To find the biaxial strain in the (0001) plane that gives Sb2TeSe2 (R-3m) a mean nearest-neighbour distance of 2.8879 Å within 0.0020 Å, I ran PBE+D3(BJ) calculations in CP2K 2026.2. Settings other than -2, -1, 0, +1 and +2 % cannot be run.

I started at 0 %, which gives 2.8982 Å.

The value so far is too high. Since stretching a crystal usually moves its atoms apart, the next run was -2 %, which gave 2.8793 Å.

Drawing a straight line through the last two results puts the target near -1.1 %. I ran the nearest setting, -1 %, and got 2.8888 Å.

This meets the target of 2.8879 Å within the tolerance, and the search stops after three runs.